Among 11 crystals of space group C2, one is sought whose band gap equals 5.299 eV to within 0.200 eV. Calculations with PBE in Quantum ESPRESSO 7.5 are made for a single candidate at a time. Note on method: the structures were relaxed with PBEsol ahead of, and independently of, the calculations reported here. The mean atomic mass is already known for every candidate and is listed below.

| candidate | mean atomic mass (u) |
|---|---|
| Ta2W2MoN5 | 89.6 |
| Si3GeO8 | 23.7 |
| Co3W2Mo3 | 104.0 |
| Y2Sc2GaInN6 | 44.7 |
| Sc2GaInB2N6 | 31.7 |
| LuYSi2O7 | 39.3 |
| Hf3Ge3N8 | 61.8 |
| HfSi2O6 | 36.7 |
| TiVSi3Ge | 42.6 |
| Ta2Si3Ge | 86.5 |
| Hf2Si3Ge | 85.6 |

Earlier results for crystals of space group C2 show that those with a higher mean atomic mass mostly have a smaller band gap, and this guides the choice of candidates.

First to be calculated is Co3W2Mo3, with a band gap of 0.000 eV. The result lies below the target. The next choice, HfSi2O6, has a lower mean atomic mass of 36.7 u and gives 5.202 eV. This meets the target of 5.299 eV to within tolerance, and the search among the crystals ends.